The question is at which strain along [001] under uniaxial stress the mean nearest-neighbour distance of LiF (rock salt) reaches 2.0307 Å, within 0.0008 Å. I answered it with PBE calculations in ABINIT. The settings available to me are 0, +1, +2 and +3 %, and nothing in between.

At 0 %, the first result is 2.0370 Å. My first run sat at the very end of the available settings. Its value came out too high. So the search can only move in one direction. I ran +1 % next. The result is 2.0312 Å. This is close enough to 2.0307 Å. The search ends after two runs.